Mean nearest-neighbour distance of WS2 (single layer) as a function of strain along a shortest lattice vector under uniaxial stress

Runs with GFN1-xTB in tblite 0.8.0 are used to find the strain along a shortest lattice vector under uniaxial stress at which WS2 (single layer) reaches a mean nearest-neighbour distance of 2.4086 Å. A deviation of up to 0.0004 Å is accepted. Calculations can be done for 0, +1.5, +3 and +4.5 % and for no other setting.

The first run, at 0 %, gives 2.4173 Å. The first run at an extreme setting gave a value that was too high. This leaves settings on one side only. We therefore try +3 %. The result is 2.4114 Å. A straight line through the last two runs reaches the target at about +4.4 %. The nearest available setting is +4.5 %. It gives 2.4085 Å. The tolerance is met, so the search ends. It took three runs in total.